**Search over pressure for a target lattice parameter c in TiSiP2I2 (Pm)**

The question for this part of the work was at what pressure the lattice parameter c of TiSiP2I2 (Pm) comes to 6.74 Å, within 0.01 Å. We answered it with r2SCAN+D3(BJ) calculations in VASP 6.6.1. The calculations could only be carried out at 0, 0.5, 1 and 2 GPa, so the answer has to be read from these settings.

A first run at 0 GPa yielded 6.82 Å. Since pressure usually shortens the lattice parameters, and the value found so far was too high, the search shifted to 0.5 GPa, where the result was 6.77 Å.

The last two runs, joined by a straight line, point to about 0.80 GPa. At 1 GPa, the nearest setting we could use, the calculation gave 6.74 Å. The result matches the target of 6.74 Å within the tolerance, and with three runs made the search was finished.